# A search among crystals of space group Amm2 that contain oxygen for a chosen band gap

The question was which of 8 crystals of space group Amm2 that contain oxygen has a band gap of 1.736 eV, within 0.100 eV. The band gap had to be calculated with WC in SIESTA 5.4.2 for one candidate at a time.

Earlier calculations provide the formation energy for all of the candidates, which I list here.

```
candidate   formation energy (eV/atom)
KLaHf2O6                        -3.470
NbWO5                           -2.435
KMg3ZnAsO3                      -1.567
KMgZn3AsO3                      -1.164
BaTi2PbO6                       -2.908
Ba2ZrTiO6                       -3.451
KLaZr2O6                        -3.384
KLaTi2O6                        -3.289
```

For crystals of space group Amm2 that contain oxygen, earlier results indicate that the band gap is mostly smaller where the formation energy is higher. The choice of candidates followed this.

The first calculation, for KMg3ZnAsO3, gave 0.993 eV.

As the value was too low, I moved to BaTi2PbO6, whose formation energy of -2.908 eV/atom is lower. It gave 1.718 eV.

This crystal is therefore the one sought, found after two runs.